# Determination of the uniaxial strain along z at which AlRu (CsCl type) attains a target shortest interatomic distance

The aim was to find the uniaxial strain along z for which the shortest interatomic distance of AlRu (CsCl type) equals 2.596 Å to within 0.001 Å. To this end, r2SCAN calculations were run with the unnamed code. Runs are available at 0, +0.5, +1, +1.5, +2, +2.5 and +3 % only.

The first run, at +2.5 %, gave 2.605 Å. A value that is too high has been obtained up to this point. Since stretching a crystal usually moves its atoms apart, the setting +2 % is selected next, and the result is 2.601 Å.

According to a straight line through the last two runs, the target lies at about +1.38 %. The closest setting available, +1.5 %, gave 2.596 Å. The target of 2.596 Å is thus met within the tolerance, and the search is ended after three runs.